**Finding a set mean nearest-neighbour distance among crystals that contain germanium**

Which of 11 crystals that contain germanium has a mean nearest-neighbour distance of 2.37 Å, within 0.03 Å? Runs with PBEsol in VASP test one candidate at a time. The mean atomic mass is already known for each candidate:

| candidate | structure | mean atomic mass (u) |
|---|---|---|
| ZrNbGe2O8 | I-4m2 | 38.12 |
| GeSe | wurtzite | 75.80 |
| TiGeO4 | Pmn2_1 | 30.75 |
| GeSn4 | R-3m | 109.49 |
| Sr2TiGeO6 | Fm-3m | 39.17 |
| Ru6GeSn | R-3m | 99.72 |
| Co4GeSn | P-6m2 | 71.18 |
| SiGeO4 | Pmma | 27.45 |
| Ni5Ru2Si2Ge2 | P3m1 | 63.37 |
| CoPd4PtGe3 | Pm | 99.73 |
| HfGe2Pb | P-4m2 | 132.74 |

Earlier data on crystals that contain germanium: mean atomic mass and mean nearest-neighbour distance mostly rise together. So a higher mean atomic mass points to a larger mean nearest-neighbour distance. This guides the selection.

1. First candidate: GeSe. Its mean nearest-neighbour distance comes out at 2.61 Å.
2. Too high. So the next candidate has a lower mean atomic mass. This is Ni5Ru2Si2Ge2, at 63.37 u. Result: 2.34 Å.

This crystal meets the target. The search is complete.